### Worked example: searching crystals of space group I4mm that contain gallium for a given density

The task is to find, among 11 crystals of space group I4mm that contain gallium, a crystal whose density is 5.7 g/cm³ within 0.1 g/cm³. Each candidate is computed in turn with PET-OMat-S in UPET 0.3.1. The table gives the known mean atomic mass of the candidates.

```
candidate   mean atomic mass (u)
CaGa3Si                     55.5
GaFeMo                      73.8
Ce2GaSb4As                 114.0
ZrHfGa6                     86.0
GaIn4As4P                   86.0
GaNiSn                      82.4
EuAlGa3                     77.6
EuGaNi2Si                   73.4
SrZn3Ga                     70.7
ScAlGaN3                    30.6
LaGa3Rh                     90.2
```

Here we rely on earlier results for crystals of space group I4mm that contain gallium, in which a higher mean atomic mass mostly goes together with a higher density.

Starting with ScAlGaN3, the calculation gives a density of 5.1 g/cm³.

Too low, then. Next is SrZn3Ga, whose mean atomic mass of 70.7 u is higher, and it yields 5.6 g/cm³.

With this crystal the search ends after two runs.